At what pressure does the volume per atom of CuInS2 (chalcopyrite) reach 16.79 Å³ within 0.30 Å³? Runs with PBE in the unnamed code settle this. Calculations are available only at -2, -1, 0, 0.9, 2.1, 4.5 and 30 GPa, so the answer must be chosen from these settings.

The search begins at 2.1 GPa with a value of 21.19 Å³. The value so far is too high. Since pressure lowers the volume per atom, the next run uses 4.5 GPa, which gives 20.57 Å³. A straight line through the last two runs reaches the target near 19.13 GPa. The nearest available setting, 30 GPa, gives 16.97 Å³. With this result inside the tolerance, the search stops.